**Finding the biaxial strain in the (10-10) plane that gives ZnHgSeS (P3m1) a chosen density**

At which biaxial strain in the (10-10) plane does the density of ZnHgSeS (P3m1) reach 6.533 g/cm³, within 0.010 g/cm³? Calculations with r2SCAN in GPAW 26.7.0 answer this. The possible settings are -4.5, -3, -1.5 and 0 %. Values between them were not calculated.

The search starts at 0 %. This gives 6.435 g/cm³. So far the value was too low. The search moved to -3 % because stretching a crystal usually lowers its density. This run gave 6.622 g/cm³. A linear estimate from the last two runs puts the target near -1.6 %. The closest setting is -1.5 %, which gives 6.528 g/cm³. The value is within the tolerance of the target, so the search stopped.